The study seeks the pressure at which ReMoSe4 (P-6m2) has a lattice parameter c of 12.420 Å, within 0.020 Å. We run rev-vdW-DF2 in VASP to find it. Runs are available at 0, 1.5, 3 and 4.5 GPa and at no other setting.

The search begins at 3 GPa, which gives 12.529 Å. With the value too high, the study turns to the side that the physics favours, because pressure usually shortens the lattice parameters. It runs 4.5 GPa and obtains 12.418 Å. With this the search reaches 12.420 Å within the tolerance and stops.